### Which of the crystals that contain selenium has the wanted effective hole mass

Which of these 13 crystals that contain selenium reaches an effective hole mass of 0.30 mₑ? A miss of up to 0.05 mₑ is allowed. We compute the effective hole mass of one candidate after another, using PBE in VASP 6.6.1. From earlier calculations we have the band gap of all candidates. The table lists them.

| candidate | structure | band gap (eV) |
|---|---|---|
| Al4Te2SeS | Pm | 1.48 |
| MgSeO | R3 | 1.38 |
| Cd5Te4Se | R3m | 0.34 |
| Mg2Cd2TeSe3 | P3m1 | 0.92 |
| HfSiGeSe6 | P2 | 0.69 |
| SiSe2 | P6_222 | 0.79 |
| Zn8Te3Se2S3 | Pm | 0.84 |
| Ga2Tl2Te3Se | Cmcm | 0.58 |
| ZnCd2TeSeS | Pmm2 | 0.44 |
| Cs2TeSe2 | Cmc2_1 | 0.80 |
| TlAg3Se2 | C2/m | 0.34 |
| Ge8Sn4Te8SeS3 | P3m1 | 0.55 |
| Be2Hg2SeS3 | P3m1 | 0.45 |

Earlier work on crystals that contain selenium helps here. In those crystals, the effective hole mass mostly rises as the band gap rises. So we pick candidates accordingly.

1. The first candidate is SiSe2. Its effective hole mass comes out at 0.90 mₑ.
2. This is above the target. Next comes Cd5Te4Se, whose band gap is smaller: 0.34 eV. It gives 0.12 mₑ.
3. The last two results, joined by a straight line, point to a band gap of roughly 0.44 eV. Next: ZnCd2TeSeS (0.44 eV), result 0.17 mₑ.
4. Drawing a straight line through the last two results suggests a band gap of about 0.70 eV. Next is HfSiGeSe6, which comes nearest with 0.69 eV. It returns 1.03 mₑ.
5. A straight line through the last two results puts the target at a band gap of about 0.48 eV. Of the candidates left, Be2Hg2SeS3 comes nearest, at 0.45 eV, and it gave 0.27 mₑ.

The search ends here. This crystal is the one.